## Target density of BaMoO3 (cubic perovskite) via control of pressure

Target: density of BaMoO3 (cubic perovskite) equal to 7.457 g/cm³, tolerance 0.030 g/cm³. Variable: pressure. Method: PW91+U. Program: VASP 6.6.1. Runs are available only at the following settings: 0, 5, 10, 15 and 20 GPa.

Starting at 0 GPa, the result is 6.902 g/cm³.

The current result is too low. It is known that pressure raises the density. Accordingly, 10 GPa is chosen next. Result: 7.274 g/cm³.

A straight line through the two most recent results crosses the target at approximately 14.9 GPa. Calculated at 15 GPa: 7.439 g/cm³.

The tolerance is met. No further runs are made.